# Picking out one of the crystals of 5 elements by its formation energy

This search asks which of 11 crystals of 5 elements reaches a formation energy of −1.1594 eV/atom, within 0.1000 eV/atom. We use PBE in the unnamed code and calculate one candidate at a time.

Earlier calculations already give the mean nearest-neighbour distance of each candidate, as listed in the following table.

| candidate | structure | mean nearest-neighbour distance (Å) |
|---|---|---|
| Al3In3Sb2AsP3 | Aem2 | 2.521 |
| YNbBe2SiGe | P-3m1 | 2.391 |
| Al3In3Sb2AsP3 | Amm2 | 2.528 |
| K2NaLiAu4S4 | Imm2 | 2.528 |
| CsKBa4As2Br4 | Imm2 | 3.361 |
| NaSrLaTeO6 | F-43m | 2.140 |
| SrHfSnPbO6 | Pmmm | 2.233 |
| Mg2ZnCd3Se2S4 | P3m1 | 2.502 |
| CsKPtBr3Cl3 | R3m | 2.684 |
| BaSr2Zr2SnO9 | Cmmm | 2.246 |
| BaSrHfSnO6 | F-43m | 2.250 |

Our choice was guided by earlier results for crystals of 5 elements, which show that those with a larger mean nearest-neighbour distance mostly also have a higher formation energy.

Our first choice is BaSr2Zr2SnO9, with a calculated formation energy of −2.9017 eV/atom. That lies below the target, so we move to CsKPtBr3Cl3, which has a larger mean nearest-neighbour distance of 2.684 Å. The calculation gives −1.1986 eV/atom. With this result the crystal meets the requirement, and the search stops.